Among 13 crystals that contain silicon, one with a longitudinal speed of sound of 6.02 km/s within 0.10 km/s is sought. PBE calculations in CP2K, one candidate at a time. Known volumes per atom of the candidates, taken from earlier calculations, are listed below.

```
candidate  structure  volume per atom (Å³)
Si5Sn3            Pm                  25.9
Si4Ge3C        P-43m                  18.6
SiGe3Pb2          Cm                  29.2
Nb2CrSi6        C222                  13.9
Si2GeO6           C2                  13.3
SiGe            R-3m                  22.1
ZrSiCN        P4/mmm                  11.2
HfSi2SnO8       Immm                  10.3
HfVSi2          Pmmm                  15.3
SiSn        wurtzite                  28.2
VWSi2           Pmmm                  13.7
SiGe       NiAs type                  18.6
VMoSi2          Pmmm                  13.7
```

In earlier results for crystals that contain silicon, volumes per atom and longitudinal speeds of sound mostly move in opposite directions: a larger volume per atom usually means a lower longitudinal speed of sound. This guides the choice. The first candidate, SiGe (NiAs type), gives 4.87 km/s. Since the target is undershot, the next candidate is VWSi2, whose volume per atom is smaller at 13.7 Å³, and it returns 5.99 km/s. Match found after two runs: this crystal meets 6.02 km/s within tolerance.